Task: find the strain along [111] under uniaxial stress at which GaAs (zinc blende) has a density of 5.26 g/cm³ (tolerance 0.01 g/cm³). Calculations are run with PBEsol in VASP. Only the settings 0, +1.2, +2.4 and +3.6 % are available for calculation.

The search begins at 0 %, which gives 5.30 g/cm³. Result so far: too high. It is known that stretching a crystal usually lowers its density. Accordingly, +1.2 % was run next and gave 5.26 g/cm³. This meets the target of 5.26 g/cm³ within the tolerance. No further runs were made.